**Identifying a crystal with a set ionisation energy among films with (11-20) faces that contain arsenic**

Which of 10 films with (11-20) faces that contain arsenic has an ionisation energy of 5.4 eV, within 0.1 eV? We calculate ionisation energy for one candidate at a time, at the PBE level with GPAW. The structures used here come from relaxations with PBEsol.

From earlier calculations, the band gap of every candidate is already known and is given in the following table.

| candidate | crystal structure | film | band gap (eV) |
|---|---|---|---|
| Al2BiAs(11-20) | P3m1 | 8.5 Å | 1.036 |
| Ga2In2SbAsP2(11-20) | – | 8 Å, Sb at the surface | 1.311 |
| GaInSbAs(11-20) | R3m | 6.5 Å | 0.238 |
| B2SbAs(11-20) | R3m | 3.5 Å | 1.022 |
| AlIn2Sb2As(11-20) | P3m1 | 6.6 Å | 0.194 |
| In3SbAs2(11-20) | P3m1 | 6.6 Å | 0.358 |
| Al2AsP(11-20) | R3m | 11.8 Å | 1.067 |
| AlGaSbAs(11-20) | P3m1 | 4.2 Å | 1.625 |
| KMgAs(11-20) | P6_3mc | 8.9 Å | 0.571 |
| SrZn2SbAs(11-20) | P3m1 | 8.7 Å | 0.766 |

Among films with (11-20) faces that contain arsenic, a larger band gap has mostly gone with a higher ionisation energy in earlier results. The choice of candidates follows this trend. The calculation for Ga2In2SbAsP2(11-20) comes first and returns 5.0 eV. A larger band gap is needed, and AlGaSbAs(11-20) (1.625 eV) is calculated next, returning 5.4 eV. This identifies the crystal sought, which concludes the search.